The runs below search for the strain along [010] under uniaxial stress that gives WMoN2 (Pmm2) a density of 12.55 g/cm³, allowing 0.01 g/cm³ either way. They were done with r2SCAN+rVV10 in VASP. The settings covered by the runs are -0.75, 0, +0.75 and +1.5 %. No other settings can be checked with this data.

A first run is made at 0 %. It gives 12.59 g/cm³.

So far the value is too high. It is known that stretching a crystal usually lowers its density. This points to +0.75 % as the next setting, and the run there gives 12.55 g/cm³.

This is within the tolerance, and the search ends after two runs.